Search over 9 crystals of four elements. Target formation energy: -0.401 eV/atom within 0.080 eV/atom. Each candidate is a separate LDA calculation in CP2K.

Each candidate's mean atomic mass is known in advance:

| candidate | structure | mean atomic mass (u) |
|---|---|---|
| CdHg4Te4S | Cm | 145.72 |
| Al2GaInO6 | P-6m2 | 33.45 |
| Si3SnPbC3 | Pm | 55.77 |
| Cu2HgPbTe4 | I-42m | 130.66 |
| Sc6InBiN8 | C2/m | 44.10 |
| Al4SbAsP2 | Cm | 45.82 |
| SiGe8Sn6C5 | Pm | 69.07 |
| Al2Ga2AsP3 | P3m1 | 45.16 |
| AlGaBAs3 | Cm | 55.38 |

Earlier results for crystals of four elements show a trend. Those with a higher mean atomic mass mostly have a higher formation energy. This guides the choice of the next candidate. The first candidate is Si3SnPbC3. Its formation energy comes out as 0.471 eV/atom. That is too high. Next comes a crystal with a lower mean atomic mass: Al2GaInO6, at 33.45 u. It gives -2.285 eV/atom. A straight line through the last two results puts the target at a mean atomic mass of about 48.71 u. Al4SbAsP2 comes nearest among those left, at 45.82 u. It gives -0.456 eV/atom. The target was -0.401 eV/atom. This crystal meets it. No further candidates are needed.